The target is a transverse speed of sound of 2.08 km/s, within 0.04 km/s. There are 12 crystals of space group I-4m2 that contain selenium to choose from. Candidates are calculated one by one, using r2SCAN in VASP. The volume per atom of every candidate is known from earlier calculations. Here they are.

```
candidate,volume per atom (Å³)
Al2CuPSe2,21.20
In2CuAsSe2,25.90
In2CuBiSe2,28.86
Be2Cd3Se4S,23.05
In2AgAsSe2,28.25
Mg3Be2Se4S,21.61
Mg3Hg2Se5,27.54
Sc2AgAsSe2,27.82
Al2AgAsSe2,24.06
Al2CuAsSe2,22.02
Cd3Se2S,27.71
Mg4CdSe3S2,25.18
```

Earlier results for crystals of space group I-4m2 that contain selenium show a trend. Those with a larger volume per atom mostly have a lower transverse speed of sound. This guides the choice.

1. The first calculation is for Al2AgAsSe2. It gives a transverse speed of sound of 2.28 km/s.
2. Too high. The next candidate needs a larger volume per atom. That is Mg4CdSe3S2, at 25.18 Å³. Its result is 2.33 km/s.
3. Mg4CdSe3S2 shows the limits of the guide. Its result is further from the target. The volume per atom does not explain everything. The search goes on. To bring the value down, we pick a crystal whose volume per atom is larger: Mg3Hg2Se5, at 27.54 Å³. The result is 1.75 km/s.
4. The last two results define a straight line. That line meets the target at a volume per atom near 26.20 Å³. So In2CuAsSe2 is next, at 25.90 Å³. It yields 2.09 km/s.

The search ends here. This crystal is the one sought.